We seek the biaxial strain in the (0001) plane for which the Fermi velocity of CoCu (NiAs type) equals 3.026 ×10⁵ m/s within 0.005 ×10⁵ m/s. The calculations are done with AM05 using VASP. The crystal structures were relaxed beforehand with PBEsol. The set of possible settings was limited to 0, +0.5, +1 and +1.5 %.

The first run, at 0 %, gives 3.125 ×10⁵ m/s. Since the first setting lies at one end of the range, a result that is too high leaves only one side open. The search moves to +0.5 %. This run gives 3.090 ×10⁵ m/s. A straight line through the last two runs reaches the target at about +1.41 %. The nearest available setting is +1.5 %. It gives 3.026 ×10⁵ m/s. The tolerance is met, and the search stops after three runs.